Which share of Hf replaced by Nb brings the density of HfN (rock salt) to 10.9 g/cm³, within 0.3 g/cm³? Calculations with SevenNet-l3i5, carried out in SevenNet, settle this. The settings open to calculation are 0, 25, 50, 75 and 100 %.

The first run, at 0 %, gives 13.7 g/cm³.

With the first run at the edge of the range and its value too high, one side of the range is closed. The next run is at 50 %. Its value is 11.0 g/cm³. This meets the target of 10.9 g/cm³ within the tolerance. The search stops after two runs.